**Finding the pressure that gives Al2O3 (R-3c) a chosen lattice parameter c**

We want to find the pressure at which Al2O3 (R-3c) has a lattice parameter c of 13.0534 Å, give or take 0.0060 Å. To get there we run PET-OMat-S calculations in UPET. The list of possible settings is short: 0, 1.5, 3 and 6 GPa. Nothing outside that list can be run.

First we try 0 GPa. The result is 13.1140 Å.

Here the physics tells us where to go: pressure usually shortens the lattice parameters. Our value is too high, so we step to 1.5 GPa and get 13.0838 Å.

A straight line through the two most recent points crosses the target at about 3.0 GPa. Running at the nearest setting, 3 GPa, gives 13.0543 Å.

That is within the tolerance of the target, so the search ends here.